# Searching crystals of four elements for a target effective electron mass

Target: an effective electron mass of 0.267 mₑ, within 0.010 mₑ, among 8 crystals of four elements. Candidates are computed one by one using LAK in VASP. Prior to these runs, each structure was relaxed with PBE.

Below are the band gaps of the candidates, as found in earlier calculations.

```
candidate    structure  band gap (eV)
Ge2CSO              Cc            2.0
La2LuAlO6       P4/mmm            2.8
Hf2SiGeO8          I-4            5.3
Al2BSbAs2           Cm            0.4
Ga4In2As3P3       P3m1            0.4
YSc2InN4         I-4m2            1.4
Zr2HfSnO8        P-4m2            3.3
SrZr3Pb2O9      P4/mmm            3.2
```

Following earlier results for crystals of four elements, in which a larger band gap mostly came with a larger effective electron mass, the choice is made accordingly. For SrZr3Pb2O9, the first candidate, the result is 0.615 mₑ. Too high. Next is Ge2CSO, with the smaller band gap of 2.0 eV, giving 0.362 mₑ. By a straight line through the last two results, the target lies at a band gap of about 1.5 eV. The closest remaining crystal, YSc2InN4 (1.4 eV), gives 0.372 mₑ. With YSc2InN4, the value went the wrong way, which shows that the band gap is not the only factor. We go on. Since the value is too high, we pick Al2BSbAs2 with its smaller band gap (0.4 eV) and obtain 0.270 mₑ. That matches 0.267 mₑ within tolerance, and this crystal is the one looked for, found after four runs.